Which biaxial strain in the (0001) plane gives SrMg2N2 (P-3m1) an elastic constant C11 of 204 GPa, within 1 GPa? Runs with PBEsol in Quantum ESPRESSO are used to find it. Runs are available only at -0.8, 0, +0.8 and +1.6 %.

The first run, at 0 %, gives 195 GPa. This is below the target. A second run at -0.8 % is needed to see the trend. It gives 204 GPa. The target of 204 GPa is reached within the tolerance. The search ends here after two runs.